At what share of Os replaced by Fe does the band gap of In3Os (P4_2/mnm) reach 0.458 eV, within 0.003 eV? We answer this with r2SCAN calculations in VASP 6.6.1. Only 0, 25, 50 and 100 % can be used as settings for the runs.

A first calculation at 25 % yields 0.464 eV.

That is too high, and one run does not show which way to go, so we tried 0 % next, which gives 0.608 eV.

This went in the wrong direction. Turning to the other side, the run at 50 % gives 0.451 eV.

0.458 eV falls between the results for 25 % and 50 %, two adjacent settings, but neither result is within the tolerance, so no setting qualifies. The best is 25 %, with 0.464 eV. A straight line between them meets the target at roughly 37 %.